Finding a target minimum direct gap among films that contain germanium

Among 10 films that contain germanium, we look for a minimum direct gap of 0.6 eV. A deviation of up to 0.1 eV is accepted. Candidates are calculated one by one with PBE+D3(BJ), using CP2K. Here is the mean nearest-neighbour distance for each candidate, taken from earlier calculations.

```
candidate       crystal structure                               film  mean nearest-neighbour distance (Å)
GeSnPbC(11-20)                R3m                              4.1 Å                               2.2935
Ge3N4(0001)                P6_3/m                              7.8 Å                               1.8145
Ge3Br(111)                      –  10 Å, H-capped, Br at the surface                               2.3963
SiGeC(010)                   Imm2                              3.4 Å                               1.9576
Si2GeC(11-20)                 R3m                              3.5 Å                               1.9358
GeSnO4(100)               P-42_1m                              9.2 Å                               1.9197
Ge3F(111)                       –   10 Å, H-capped, F at the surface                               2.1096
Ga2SiGeO7(010)                 Cm                             12.2 Å                               1.7449
Ge3Cl(111)                      –  10 Å, H-capped, Cl at the surface                               2.3187
GeO2(100)                  rutile                              6.6 Å                               1.8743
```

In films that contain germanium, mean nearest-neighbour distance and minimum direct gap mostly move in opposite directions: a larger mean nearest-neighbour distance goes with a smaller minimum direct gap. Earlier results show this, and we use it here.

1. We calculate GeO2(100) first. It gives 2.0 eV.
2. This is too high. So the next crystal should have a larger mean nearest-neighbour distance. We take Ge3Cl(111), with mean nearest-neighbour distance 2.3187 Å. It gives 0.3 eV.
3. From a straight line through the two most recent points, a mean nearest-neighbour distance of about 2.2403 Å is expected to meet the target. Among those left, GeSnPbC(11-20) (2.2935 Å) is nearest, and its result is 0.6 eV.

The result is within the tolerance of the target. We have found the crystal.